Searching crystals of three elements for a crystal with a given elastic constant C33

This report follows a search among 13 crystals of three elements. The target is an elastic constant C33 of 290 GPa within 10 GPa, and we calculate each candidate with PBE in CP2K 2026.2. The candidates and their mean nearest-neighbour distances, known from earlier calculations, appear in the table.

| candidate | structure | mean nearest-neighbour distance (Å) |
|---|---|---|
| Al2InSb3 | P3m1 | 2.723 |
| TiTaC2 | P4/mmm | 2.199 |
| GaAuTe2 | R3m | 2.710 |
| Ca2PbBr6 | P-3m1 | 3.101 |
| MgHfAs2 | I-42d | 2.616 |
| KTlCl2 | P-3m1 | 3.216 |
| BaSrF4 | R-3m | 2.588 |
| NiPtRu2 | P4mm | 2.631 |
| Li4PCl | R-3m | 2.461 |
| LiNbCl3 | P6_3/mmc | 2.386 |
| YAlN2 | R3m | 2.005 |
| TiTaGe2 | R-3m | 2.603 |
| TaGaC2 | R3m | 2.023 |

Earlier results for crystals of three elements show that those with a larger mean nearest-neighbour distance mostly have a lower elastic constant C33, and this guides the choice.

1. For TiTaGe2, the first candidate, we get 162 GPa.
2. We are below the target and move to a smaller mean nearest-neighbour distance: LiNbCl3, at 2.386 Å, yields 62 GPa.
3. The result for LiNbCl3 moves away from the target, against the rule of thumb, so mean nearest-neighbour distance does not decide everything. We continue the search. To bring the value up, we take YAlN2, a crystal with a smaller mean nearest-neighbour distance of 2.005 Å. The result is 294 GPa.

This crystal meets the criterion, and the search closes.